Using MACE-MPA-0+D3(BJ) in MACE, candidates from 10 crystals that contain bismuth are calculated one after another until one has a mean nearest-neighbour distance of 1.97 Å, within 0.03 Å.

Already available for all candidates is the mean atomic mass:

| candidate | structure | mean atomic mass (u) |
|---|---|---|
| ScBiO3 | R3c | 60.39 |
| Bi5SbS9 | Cm | 97.01 |
| Bi2TeSeS | Pm | 131.32 |
| Li2BiSbO6 | Amm2 | 44.06 |
| NbBiCl8 | P2 | 58.55 |
| CdBiClO2 | P2_1/m | 77.77 |
| BaNaZrBiO6 | P4_2/mmc | 55.65 |
| AgBiPI | R3m | 118.68 |
| CaMg2BiP | P3m1 | 65.73 |
| GaIn2BiO6 | R3 | 60.43 |

Earlier results show a pattern for crystals that contain bismuth. Those with a higher mean atomic mass mostly also have a larger mean nearest-neighbour distance, which guides the next pick.

The first candidate is GaIn2BiO6. Its mean nearest-neighbour distance comes out at 2.09 Å.

That is too high, so a crystal with a lower mean atomic mass is next: BaNaZrBiO6, at 55.65 u. It gives 2.27 Å.

The rule of thumb fails for BaNaZrBiO6, whose result moved off target. Since mean atomic mass is not all that counts, more candidates follow. As the last result is too high, we move to Li2BiSbO6, whose mean atomic mass is lower at 44.06 u, and obtain 1.95 Å.

The match to 1.97 Å identifies this crystal as the one sought. Three runs were made in all.